Question: at which pressure does the lattice parameter c of TiH (P4_2/mmc) reach 4.5197 Å, within 0.0030 Å? Calculations with LDA in Quantum ESPRESSO answer it. The only available settings are 0, 2.5, 5, 7.5 and 10 GPa.

At 0 GPa, the first run gives 4.5447 Å. Because pressure usually shortens the lattice parameters, a value that is too high points to 2.5 GPa as the next setting. It gives 4.5272 Å.

The last step went the right way but not far enough, so the next run goes further, to 7.5 GPa: 4.4959 Å. The target lies between the results at 2.5 GPa and 7.5 GPa, so the next run is at 5 GPa, between them: 4.5109 Å. No setting meets the target 4.5197 Å. The neighbouring settings 2.5 GPa and 5 GPa bracket it without either result falling within tolerance, and 2.5 GPa comes closest with 4.5272 Å. Linear interpolation between them puts the target near 3.7 GPa.